The question is which of the 12 crystals that contain gallium reaches a band gap of 0.26 eV within 0.05 eV. Each candidate gets its own calculation with PBE in Quantum ESPRESSO. The structures were not relaxed with the method used here. They were relaxed with PBEsol first. The mean atomic mass of each candidate is listed below. These values are already known.

```
candidate    structure  mean atomic mass (u)
Ga2InP3           Imm2                 57.86
La2AlGaO6       P4/mmm                 47.05
Ga3InAsP3           Cm                 61.48
Ga3AsP2           P3m1                 57.67
GaAlN2             R3m                 31.18
Sc5GaN6           C2/m                 31.55
AlGaAsP             Pm                 50.65
BaGa2           P4/nmm                 92.26
GaIn2N3             Pm                 56.90
Sc2GaPt8Sb         R3m                153.50
Ga3In3Sb2P4         Cm                 76.75
GaSb3As3P         Pmm2                 86.34
```

Among crystals that contain gallium, those with a higher mean atomic mass mostly have a smaller band gap. Earlier results show this. The search uses it.

1. The first calculation, for GaAlN2, gives 0.70 eV.
2. The value is too high. So the next pick is La2AlGaO6, whose mean atomic mass is higher, at 47.05 u. It gives 3.48 eV.
3. Against the rule of thumb, La2AlGaO6 moved the result further from the target. The mean atomic mass alone does not settle it. The search continues. Since the value is too high, we look for a higher mean atomic mass. Sc2GaPt8Sb has 153.50 u, and its result is 0.00 eV.
4. The result is below the target, so a crystal with a lower mean atomic mass comes next. This is GaSb3As3P, with 86.34 u. Its result is 0.00 eV.
5. This is below the target. A candidate with a lower mean atomic mass is needed, and Ga3InAsP3 (61.48 u) is chosen. It gives 0.83 eV.
6. Joining the last two results with a straight line gives a target mean atomic mass of about 78.55 u. Next is Ga3In3Sb2P4, the closest left at 76.75 u. It gives 0.23 eV.

This is the crystal that was sought. The search ends.